This entry determines, by GLLB-SC calculations in GPAW, the strain along [100] under uniaxial stress at which AlGaO3 (C2/m) attains a minimum direct gap of 6.339 eV within 0.008 eV. The structures used here had been relaxed beforehand with PBEsol, not with the method of the calculations themselves. The available settings are limited to -1.6, -0.8, 0, +0.8 and +1.6 %. No other settings can be run.

I start at 0 % and obtain 6.263 eV.

Too low. To find the direction I need a second point, and at -0.8 % I obtain 6.301 eV.

A straight line through the last two runs reaches the target at about -1.60 %. The nearest setting available is -1.6 %, which gives 6.335 eV.

This result lies close enough to 6.339 eV, and the search ends after three runs.